**Searching crystals that contain lead for a wanted maximum zone-centre phonon frequency without LO shift**

Out of 15 crystals that contain lead, which one has a maximum zone-centre phonon frequency without LO shift of 612.5 cm⁻¹ (within 30.0 cm⁻¹)? To find out, we calculated the maximum zone-centre phonon frequency without LO shift for the candidates one after the other, using PET-OMat-S in UPET 0.3.1.

From earlier calculations we already know the bulk modulus for every candidate. These values are shown here:

| candidate | structure | bulk modulus (GPa) |
|---|---|---|
| CdCu2Pb | Heusler | 68 |
| Pb4TeSeS2 | C2/m | 47 |
| Ge3PbTe2SeS | Pm | 31 |
| Mn2HgPb | P4/mmm | 44 |
| GePb3Se4 | P4/mmm | 49 |
| GePb2 | P-3m1 | 31 |
| Si5PbN8 | Pm | 149 |
| Co2PbAs2H2O10 | C2/m | 75 |
| MnAl2RePb2 | P-4m2 | 73 |
| Ti4ZnPbC2 | P-6m2 | 115 |
| Sc2Pd2Pb | P4/mbm | 93 |
| SnPbSeO2 | P4/mmm | 85 |
| Ba3Pb2O7 | I4/mmm | 90 |
| CdPb3S4 | R-3m | 56 |
| Si3Pb3N8 | R3 | 132 |

Among crystals that contain lead, earlier results show that a higher maximum zone-centre phonon frequency without LO shift is mostly found where the bulk modulus is higher. This guided our choice. For CdCu2Pb, our first candidate, we get a maximum zone-centre phonon frequency without LO shift of 109.7 cm⁻¹. This is lower than we want, so we went to Sc2Pd2Pb, whose bulk modulus of 93 GPa is higher. We get 224.4 cm⁻¹. This is too low, so next we tried a crystal with a higher bulk modulus: Ti4ZnPbC2, whose bulk modulus is 115 GPa. It gives 620.7 cm⁻¹. This crystal fits the target of 612.5 cm⁻¹, and the search ends after three runs.